In this exercise we look for the biaxial strain in the (0001) plane at which ScGaCu2O4 (P312) has a band gap of 1.635 eV, within 0.007 eV. The calculations are done with PBEsol in VASP. In this exercise the calculations can be carried out only at the settings -1.5, 0, +1.5 and +3 %, so the answer must be chosen from among these values.

At 0 %, the starting point, the result is 1.606 eV. That lies too low, but with only one result we cannot yet tell which way to move. A second run at -1.5 % gives 1.633 eV. Since this is close enough to the target of 1.635 eV, no further runs are needed.